**Screening crystals that contain hafnium by formation energy**

Which of 12 crystals that contain hafnium has a formation energy of -2.3901 eV/atom, within 0.1000 eV/atom? The formation energy is calculated with PBE in VASP, one candidate at a time. Earlier calculations give the volume per atom of each candidate:

| candidate | structure | volume per atom (Å³) |
|---|---|---|
| HfFe6Si6 | P6/mmm | 12.3 |
| ZrHfGe2O8 | C2/m | 11.4 |
| HfVO4 | I-4m2 | 12.6 |
| EuHfTiPbO6 | F-43m | 13.2 |
| ZrHfNb2VN5 | Imm2 | 10.9 |
| Hf2Zn3Ni | P6_3/mmc | 16.2 |
| ZrHfTi3N5 | Imm2 | 10.6 |
| Hf5SnN8 | R-3m | 13.4 |
| HfAlCu2 | P4mm | 15.2 |
| HfGeN2 | P4/nmm | 13.5 |
| Zr2HfTiO8 | I-42m | 11.2 |
| HfAl2GeO6 | P4/mmm | 9.9 |

Earlier results for crystals that contain hafnium show that those with a larger volume per atom mostly have a higher formation energy. This guides the choice of candidate. For HfAlCu2, the first candidate, the formation energy comes out as -0.1975 eV/atom. The result exceeds the target, so a crystal with a smaller volume per atom follows. ZrHfGe2O8, with 11.4 Å³, gives -2.4780 eV/atom. This crystal meets the target of -2.3901 eV/atom, and the search ends after two runs.